Choosing from crystals of two elements by transverse speed of sound

The question is which of 11 crystals of two elements has a transverse speed of sound of 3.45 km/s, within 0.09 km/s. The transverse speed of sound is calculated with PBEsol in Quantum ESPRESSO, one candidate at a time. The volume per atom for each candidate, from earlier calculations:

| candidate | volume per atom (Å³) |
|---|---|
| RuSi (P2_13) | 12.88 |
| IrMo (Pmma) | 14.49 |
| GeS2 (P3_121) | 22.54 |
| PdIr (P4/mmm) | 14.25 |
| Zn3Au (Cu3Au type) | 14.50 |
| VRu (Imma) | 13.08 |
| ZrW2 (cubic Laves) | 18.12 |
| SrB6 (Pm-3m) | 10.38 |
| Al2Os (I4/mmm) | 13.76 |
| W3Si (Pm-3n) | 14.70 |
| HfAs (rock salt) | 19.25 |

In earlier results for crystals of two elements, the transverse speed of sound was mostly lower where the volume per atom was larger. I took this as the guide for the search.

I started with GeS2. Its transverse speed of sound comes out as 1.73 km/s.

Too low. I moved to a smaller volume per atom with ZrW2 (18.12 Å³), which gives 2.54 km/s.

The linear estimate from the last two results is a volume per atom of about 13.15 Å³. The closest remaining candidate is VRu, at 13.08 Å³, giving 3.49 km/s.

This crystal is the one being sought, so the search ends after three runs.